To see where the band gap of In2PO5 (P-1) comes to 2.471 eV within 0.010 eV, I varied the biaxial strain in the (001) plane and calculated each case with PBEsol in VASP. Any run I do has to be at one of -1.5, -1, -0.5 and 0 %, as no other settings are possible.

The first calculation was at 0 %. It came out at 2.244 eV.

The value from my first run was too low, and that run had used the last setting available in that direction. That left one side only, so I tried −1 % and got 2.395 eV.

From a linear estimate based on the last two results, the target should lie near −1.50 %. I ran the closest available setting, −1.5 %, and got 2.469 eV.

This meets the target of 2.471 eV within the tolerance, and I ended the search after three runs.